Problem: which of 9 crystals of space group Pm that contain sulfur has a formation energy of -1.3870 eV/atom, within 0.0300 eV/atom? The formation energy is calculated with PBE+D3 in SIESTA 5.4.2, one candidate at a time. Known volumes per atom of the candidates, from earlier calculations, are listed below.

```
candidate    volume per atom (Å³)
Sb4Se3SI4                    32.1
Cd3HgSeS3                    26.3
Ga8Te3Se3S2                  27.1
Al8Te3Se3S2                  27.2
Mg4TeS3                      25.2
Sb4SeS3I4                    31.1
Mg8TeSeS6                    24.5
Ga3In5Se5S3                  27.3
In8Te3Se3S2                  32.2
```

Among crystals of space group Pm that contain sulfur, a larger volume per atom has mostly gone with a higher formation energy in earlier results, so the search uses this as a guide. Candidate one, In8Te3Se3S2, has a formation energy of -0.4899 eV/atom. The result lies above the target, so Mg4TeS3, whose volume per atom is smaller at 25.2 Å³, is tried. It gives -1.3429 eV/atom. By a linear estimate from the last two results, the target lies at a volume per atom near 24.8 Å³. Closest among the rest is Mg8TeSeS6, at 24.5 Å³, which gives -1.4055 eV/atom. That matches the target of -1.3870 eV/atom, and the search stops after three runs.